At which biaxial strain in the (001) plane does AuSn4 (Ccce) have a volume per atom of 24.543 Å³? Tolerance 0.030 Å³. Runs use PBEsol in GPAW. Settings are limited to -2.25, -1.5, -0.75 and 0 %. Other values cannot be run.

At −2.25 % the value is 24.163 Å³. So far the value is too low. We know that stretching a crystal usually gives it more volume. That points to −0.75 %, which gives 24.542 Å³. This is within the tolerance of the target. The search ends.